I looked for the share of W replaced by Mo at which WO3 (P6/mmm) has a formation energy of -2.00 eV/atom, within 0.02 eV/atom. The runs used PBEsol in VASP. The calculations can only be done at 0, 33.3, 66.7 and 100 %, so those are the values to pick from.

First I tried 33.3 %. The result was -2.11 eV/atom.

That is too low. One run doesn't tell which way to go, so I ran a second one at 0 %. It gave -2.19 eV/atom.

From the last two runs, a linear estimate gives roughly 79 %. So I ran 66.7 %, the nearest setting. That gave -2.03 eV/atom.

That went the right way, but not far enough. Next was 100 %, further on. It gave -1.95 eV/atom.

66.7 % and 100 % are neighbours among the settings. The target of -2.00 eV/atom lies between their results, but neither is within the tolerance. The closest is 66.7 %, with -2.03 eV/atom. A straight line between the two reaches the target at about 79 %.